**The volume per atom of Pd2Pt4Ge3 (Amm2) as a function of strain along [010] under uniaxial stress**

To establish the strain along [010] under uniaxial stress that gives Pd2Pt4Ge3 (Amm2) a volume per atom of 15.408 Å³, within 0.006 Å³, a series of r2SCAN calculations is run in VASP. Calculations are available only at -1, 0, +1 and +2 %.

A first calculation at 0 % yields 15.364 Å³.

So far the result is too low. It is known that stretching a crystal usually gives it more volume. The search therefore moves to +2 %, and the result there is 15.427 Å³.

A linear estimate from the last two runs places the target at about +1.4 %. The run is made at +1 %, the nearest available setting, and gives 15.396 Å³.

Between the neighbouring settings +1 % and +2 % the result passes through 15.408 Å³, but neither setting gives a value within the tolerance. The closest result, 15.396 Å³, belongs to +1 %. A linear estimate places the target at about +1.4 %.